Finding the crystal among crystals of space group P-1 with the wanted lattice parameter b

We have 11 crystals of space group P-1 and want one whose lattice parameter b is 5.512 Å, give or take 0.060 Å. The lattice parameter b is calculated with LDA in CP2K 2026.2, one candidate at a time. The mean atomic mass is already known for every candidate and is listed below.

| candidate | mean atomic mass (u) |
|---|---|
| CoCuP4 | 41.06 |
| MnSb2F12 | 35.10 |
| As3H5O10 | 21.66 |
| Cd3Br4Cl2 | 80.86 |
| AsP2H5O10 | 16.77 |
| YScIn2N4 | 52.44 |
| Si5Pb | 57.94 |
| Zn2AsO5 | 35.71 |
| P3H5O10 | 14.33 |
| NiSb2F12 | 35.35 |
| Na2ZnSnO4 | 36.76 |

Among crystals of space group P-1, a higher mean atomic mass has mostly gone with a larger lattice parameter b in earlier results, so that is our guide here. We began with As3H5O10, whose lattice parameter b comes out at 5.603 Å. That is too high, so we moved to a crystal with a lower mean atomic mass: AsP2H5O10, at 16.77 u. It gives 5.513 Å. This is the one we were looking for, found after two runs.